Target: a mean nearest-neighbour distance of 2.842 Å ± 0.010 Å for GaIn3Te4 (I-42m). Parameter varied: share of In replaced by Al. Method: PBEsol, the unnamed code. No setting other than 0, 33.3, 66.7 and 100 % can be used in the runs.

An initial run at 0 % returns 2.879 Å. The first run used an end setting of the range and its result was too high, so only settings on one side remain. The next is 66.7 %, which gives 2.811 Å. Drawing a straight line through the two latest results puts the target near 36 %, so the next run is at 33.3 %. It gives 2.862 Å. At this point the search stops without success. The results for the adjacent settings 33.3 % and 66.7 % lie on either side of the target of 2.842 Å, but neither is within the tolerance. Setting 33.3 % is the closer, with 2.862 Å. Drawing a straight line between the two results gives about 46 % for the target.